## Share of Sc replaced by Y as a means of setting the density of Sc2O3 (Pnma)

The aim is to identify the share of Sc replaced by Y for which Sc2O3 (Pnma) exhibits a density of 4.82 g/cm³ within 0.07 g/cm³. The calculations employ HSE06 as implemented in the unnamed plane-wave code. Calculations could be carried out only at 0, 25, 50, 87.5 and 100 %.

A first calculation is made at 0 %, giving 4.44 g/cm³.

A result that is too low at the outermost setting leaves only one direction open. The subsequent run therefore used 50 %, for which the value was 5.20 g/cm³.

A linear estimate from the last two runs gives about 25 %. The nearest setting that can be used is 25 %, yielding 4.80 g/cm³.

This value lies within the tolerance, and the search therefore ends after three runs.

The table below lists each of the runs discussed, in the order of execution.

```json
[
  {"share replaced (%)": 0, "density (g/cm³)": 4.44},
  {"share replaced (%)": 50, "density (g/cm³)": 5.20},
  {"share replaced (%)": 25, "density (g/cm³)": 4.80}
]
```